The question here is which strain along [100] under uniaxial stress brings the volume per atom of FeRu (P4/mmm) to 12.276 Å³, within 0.005 Å³. I ran SevenNet-l3i5 in SevenNet 0.13.0 to find it. The available runs cover -1, -0.5, 0, +0.5 and +1 % and nothing in between.

Starting at -0.5 %, I obtain 12.246 Å³. With the value too low, I used what is known from physics: stretching a crystal usually gives it more volume. That pointed me to 0 %, and the run gave 12.273 Å³. That is within the tolerance, so I ended the search here after two runs.